A target volume per atom sought within crystals of space group P3m1

This entry records the search for a crystal, among 14 crystals of space group P3m1, with a volume per atom of 32.7 Å³, within 0.7 Å³. The volume per atom is calculated with PBE in SIESTA, one candidate at a time.

The values of the mean atomic mass, known beforehand for all candidates, are given in the table below.

```
candidate     mean atomic mass (u)
TaMoN                         97.0
Al2GaSbAs2                    65.9
Si3Ge4Pb                      72.7
Zn2HgTe2Se                   110.9
ZnSnTeSe                      97.7
Mg2Zn3Hg3S8                   68.9
GaIn2P3                       65.4
Ga4In4Sb3As5                  92.4
CdSnP2                        73.3
MgSnN2                        42.8
MgGeN2                        31.2
AlCuAg                        66.1
MgHgNF                        64.5
MgSiN2                        20.1
```

In earlier results for crystals of space group P3m1, those with a higher mean atomic mass have, for the most part, a larger volume per atom. The selection of candidates takes this into account.

1. The search begins with Si3Ge4Pb, for which the calculated volume per atom is 24.9 Å³.
2. Too low. The search turns to ZnSnTeSe, whose mean atomic mass of 97.7 u is higher, and finds 32.7 Å³.

This is close enough to the target of 32.7 Å³, and the search concludes with this crystal after two runs.